The task is to find, among 16 crystals of three elements, one with a formation energy of −2.10 eV/atom, give or take 0.10 eV/atom. Each candidate is calculated in turn with MACE-MPA-0 in MACE 0.3.16.

The following table shows the mean nearest-neighbour distance of each candidate. These values come from earlier calculations.

| candidate | structure | mean nearest-neighbour distance (Å) |
|---|---|---|
| Si3Sn4Pb9 | P3m1 | 2.82 |
| YAlO3 | R32 | 2.03 |
| VMoSe4 | Pc | 2.55 |
| BaSrAl8 | C2/m | 2.83 |
| Pd2SiGe | P2_1/m | 2.48 |
| TaAsO4 | Cmmm | 2.03 |
| GaAlN2 | R3m | 1.91 |
| TiTaC2 | P4/mmm | 2.19 |
| SrPt3O6 | Cmmm | 2.07 |
| VMoC2 | P-3m1 | 2.14 |
| La2NiS4 | I4/mmm | 2.62 |
| Si2Ge3Sn | Imm2 | 2.45 |
| Ni2CuSn | P3m1 | 2.55 |
| MgZnO2 | Pmn2_1 | 1.99 |
| Ca4CdO5 | Immm | 2.40 |
| CoNiSi4 | I4_1/amd | 2.33 |

Earlier results for crystals of three elements show a pattern. Those with a larger mean nearest-neighbour distance mostly have a higher formation energy. That helps steer the search. The search opens with Pd2SiGe. Its formation energy is −0.50 eV/atom. That is too high, so the next candidate should have a smaller mean nearest-neighbour distance. The choice is TaAsO4, whose mean nearest-neighbour distance is 2.03 Å. It gives −2.12 eV/atom. It lies within the tolerance, so this is the crystal that was sought. The search took two runs.